Of 12 crystals that contain sulfur, one is sought whose Sommerfeld coefficient is 2.62 mJ/(K²·mol of atoms), within 0.10 mJ/(K²·mol of atoms). Runs use PBEsol+DMFT in w2dynamics, one candidate after another. Geometries come from an earlier relaxation with r2SCAN+rVV10. The calculations assume a paramagnet at 600 K. Each candidate has a known quasiparticle mass enhancement from earlier calculations. They are as follows.

\begin{tabular}{lr}
\hline
candidate & mass enhancement \\
\hline
MoSnS4 (P2/m) & 1.25 \\
Nb2Te2SeS (P3m1) & 1.16 \\
V2TeSe2S (P3m1) & 1.79 \\
Mo2Te2SeS (P3m1) & 1.08 \\
VS2 (P6\_3/mmc) & 1.50 \\
ZrMoTe2S2 (P-6m2) & 1.02 \\
TiMoTe2S2 (P-6m2) & 1.12 \\
MoS2 (R-3m) & 1.08 \\
TiMoSe2S2 (P3m1) & 1.09 \\
Ti2TeSe2S (P3m1) & 1.13 \\
TiMoTe2S2 (P3m1) & 1.15 \\
VS2 (R-3m) & 1.38 \\
\hline
\end{tabular}

Among crystals that contain sulfur, a larger quasiparticle mass enhancement has mostly gone with a larger Sommerfeld coefficient in earlier results. The search uses this as a guide, within crystals that contain sulfur. Starting with Mo2Te2SeS, the result is 0.30 mJ/(K²·mol of atoms). The result falls short. Choosing a larger quasiparticle mass enhancement leads to VS2 (R-3m) (1.38), which gives 2.69 mJ/(K²·mol of atoms). This is the crystal in question, and the search ends.